Problem: find a crystal among 16 films with (0001) faces with a surface energy of 0.94 J/m², within 0.07 J/m². Method: calculate the surface energy with PET-MAD-S 1.6 in UPET 0.3.1, candidate by candidate. Earlier calculations give the mean nearest-neighbour distance of each candidate, as listed in the table below.

| candidate | crystal structure | film | mean nearest-neighbour distance (Å) |
|---|---|---|---|
| Ag(0001) | hcp | 4.8 Å | 2.902 |
| Ga2O3(0001) | R-3c | 6.7 Å | 1.861 |
| In2O3(0001) | R-3c | 14.6 Å | 2.092 |
| Li(0001) | hcp | 5.1 Å | 2.975 |
| Cu3Sn(0001) | P6_3/mmc | 8.5 Å | 2.604 |
| YGa3(0001) | P6_3/mmc | 4.5 Å | 2.695 |
| InC(0001) | P6_3/mmc | 5.0 Å | 2.219 |
| Fe2S3(0001) | R-3c | 9.1 Å | 2.159 |
| BaMo3Te3(0001) | P6_3/m | 11.4 Å | 2.823 |
| AlInTe3(0001) | R-3 | 13.0 Å | 2.829 |
| PtIr3(0001) | P6_3/mmc | 6.7 Å | 2.681 |
| Ti3Sn(0001) | P6_3/mmc | 4.7 Å | 2.774 |
| TaSiGe(0001) | P3_212 | 11.2 Å | 2.599 |
| GaP(0001) | R-3m | 19.1 Å | 2.319 |
| Zr3N2(0001) | R-3c | 7.8 Å | 2.148 |
| GeO2(0001) | P3_221 | 5.8 Å | 1.690 |

For films with (0001) faces, earlier results show that mean nearest-neighbour distance and surface energy mostly move in opposite directions: a larger mean nearest-neighbour distance usually means a lower surface energy. The choice follows from this. The search starts with TaSiGe(0001), which gives 1.97 J/m². To bring the value down, we pick a crystal whose mean nearest-neighbour distance is larger: Li(0001), at 2.975 Å. The result is 0.54 J/m². The linear estimate from the last two results is a mean nearest-neighbour distance of about 2.870 Å. Of the crystals left, Ag(0001), at 2.902 Å, is nearest, and it gives 0.90 J/m². Since this result lies within the tolerance, this crystal is the one sought.